# Finding the biaxial strain in the (001) plane that gives In2CoNi (P4/mmm) a target density

This search looks for the biaxial strain in the (001) plane that brings the density of In2CoNi (P4/mmm) to 9.817 g/cm³ within 0.004 g/cm³, using the unnamed plane-wave code with PBEsol. Calculations are possible at -2.4, -1.6, -0.8 and 0 %, and at no other settings.

Our first setting is 0 %, which gives 9.759 g/cm³. So far the value is too low, and stretching a crystal usually lowers its density. That points to -0.8 % as the next setting, and it gives 9.799 g/cm³. That moved in the right direction, though not far enough. The next run is at -1.6 %, further on, and gives 9.819 g/cm³. This is within the tolerance of the target, so the search stops here.